### Search over biaxial strain in the (10-10) plane for a target density of Hf3TiN4 (R-3m)

For Hf3TiN4 (R-3m), the biaxial strain in the (10-10) plane is sought at which the density equals 12.11 g/cm³ to within 0.02 g/cm³. The runs were made in SIESTA 5.4.2 with PBEsol. Only the settings 0, +0.8, +1.6 and +2.4 % are available for the runs.

A first run was made at +2.4 %, giving 11.74 g/cm³. Because stretching a crystal usually lowers its density, a value that is too low indicates on which side the next setting should lie. The run is therefore made with +1.6 %. It gives 11.86 g/cm³. According to a straight line through the last two points, the target lies at about -0.07 %. A run at the nearest setting, 0 %, yielded 12.11 g/cm³. As the target is reached within the tolerance, the search is stopped. Three runs were made in all.